**Screening crystals of three elements for a chosen minimum direct gap**

Which of 16 crystals of three elements has a minimum direct gap of 6.04 eV, within 0.20 eV? To answer this, we calculate the minimum direct gap of one candidate after another with HSE06@PBE in GPAW 26.7.0. The crystal structures used here had previously been relaxed with PBE. The mean atomic mass of each candidate is already known and is listed below.

```
candidate  structure  mean atomic mass (u)
GeSn3O8          R-3                    46
In2CdS4       spinel                    67
MgBeO2          P3m1                    16
La3NbO7         Cmmm                    57
Al4As3P        I-42m                    45
LuNbO4         P-4m2                    55
Y2GeO5          C2/c                    41
InNO4         P3_221                    32
B2TeS2        I4_1md                    43
ZnSO4           Pnma                    27
ZnCd4Se5        Imm2                    91
MgZn2O3         Pmm2                    34
KAg3O2         P-3m1                    66
CsKF2         P4/mmm                    53
NaBiTe2         R-3m                   122
HfSiO4          R-3m                    45
```

Earlier results for crystals of three elements show that those with a higher mean atomic mass mostly have a smaller minimum direct gap. This guides the choice of the next candidate.

We begin with In2CdS4, for which the calculation gives 2.02 eV.

This is too low, so a crystal with a lower mean atomic mass is taken next: MgBeO2, with a mean atomic mass of 16 u. It gives 6.13 eV.

This meets the requirement, and the search is complete after two runs.